Selecting from crystals that contain cobalt by target mean nearest-neighbour distance

One candidate at a time, the mean nearest-neighbour distance of 14 crystals that contain cobalt is calculated with MACE-MPA-0 in MACE until one comes to 2.325 Å within 0.020 Å.

Known values of mean atomic mass for all candidates are as follows.

| candidate | structure | mean atomic mass (u) |
|---|---|---|
| FeCoPt6 | I4/mmm | 160.7 |
| CoRu | NiAs type | 80.0 |
| YHfFe2Co2 | Imm2 | 82.8 |
| Cs2CoNiCl6 | P-3m1 | 59.6 |
| TiCoSi | P-62m | 45.0 |
| Cr3CoAs4 | P2/m | 64.3 |
| Al3CoNiCu | P3m1 | 43.7 |
| CoPtSeS | P-6m2 | 91.3 |
| HfCo6Si2Ge4 | P-6m2 | 67.6 |
| Y2AlCoO6 | P-6m2 | 36.0 |
| TiCo2Pd | P4mm | 68.0 |
| CoSi2 | fluorite | 38.4 |
| CoNiSi2 | Pmc2_1 | 43.4 |
| CoPd | Cmmm | 82.7 |

Earlier results for crystals that contain cobalt show that those with a higher mean atomic mass mostly have a larger mean nearest-neighbour distance, which guides the choice. Candidate one is Y2AlCoO6: 1.967 Å. Below target. Next is CoPtSeS, whose mean atomic mass is higher, at 91.3 u. It returns 2.485 Å. The straight line through the two latest results meets the target at a mean atomic mass near 74.2 u. The next candidate, CoRu (80.0 u), returns 2.577 Å. The rule of thumb fails for CoRu, whose result lies further from the target. The mean atomic mass is not the only factor. The search goes on. As the value is above the target, CoSi2 is chosen next for its lower mean atomic mass of 38.4 u. It yields 2.329 Å. That matches the target of 2.325 Å within the tolerance, so this is the crystal looked for, found after four runs.